Using Quantum ESPRESSO at the PBEsol level, I search for the pressure that brings the elastic constant C13 of ZnO (wurtzite) to 153 GPa, with a tolerance of 3 GPa. The settings available to me were 0, 4, 8 and 12 GPa, and I have no results in between.

The initial run at 0 GPa gives a value of 112 GPa. My first result, obtained at one limit of the settings, was below the target. With only one direction left to explore, I ran 4 GPa next and obtained 132 GPa. A linear estimate from the last two points gives about 8.2 GPa. I therefore run at 8 GPa, the nearest available setting, and get 152 GPa. This is close enough to 153 GPa to meet the tolerance, and I stopped there.